This search varies the pressure for Ge3Sn5O8 (Cm) until its lattice parameter c comes within 0.03 Å of 23.03 Å. Each run uses r2SCAN+rVV10 in VASP. Runs are possible only at 0, 0.5, 1 and 1.5 GPa.

The first try uses 0 GPa and yields 23.43 Å. Because pressure usually shortens the lattice parameters, a value that is too high calls for a step toward 1 GPa. That run yields 23.04 Å. This meets the target of 23.03 Å within the tolerance, and the search stops.